**The biaxial strain in the (010) plane required for a prescribed band gap in ZnBeTeSe (Pmm2)**

For ZnBeTeSe (Pmm2), I determine with r2SCAN+D3(BJ) calculations in GPAW 26.7.0 the biaxial strain in the (010) plane at which the band gap comes to 1.68 eV within 0.02 eV. I could only run calculations at -3, -2, -1 and 0 %, so the answer is restricted to these settings.

At -1 %, the first calculation yields 1.84 eV. The value lies above the target. With only one point I cannot tell the direction, so I try -3 % next and obtain 1.48 eV. A linear estimate from the last two points gives about -1.9 %. I therefore run at -2 %, the nearest available setting, and get 1.68 eV. This matches the target of 1.68 eV within the tolerance, so I stopped the search after three runs.